Goal: a maximum zone-centre phonon frequency without LO shift of 385.8 cm⁻¹ for AlGa5Se6 (single layer), within 0.6 cm⁻¹, by choice of biaxial strain in its plane. The runs are done with PET-MAD-S 1.6+D3(BJ) in UPET. The calculations can be set up for the following settings and no others: -1.5, -0.75, 0, +0.75 and +1.5 %.

The first run, at 0 %, gives 388.9 cm⁻¹.
The result exceeds the target. A second run at -1.5 % is needed to see the trend, and it yields 395.9 cm⁻¹.
The last two runs define a line that meets the target near +0.66 %. Running at +0.75 %, the nearest setting, gives 385.8 cm⁻¹.
The value is close enough to the target, so the search ends after three runs.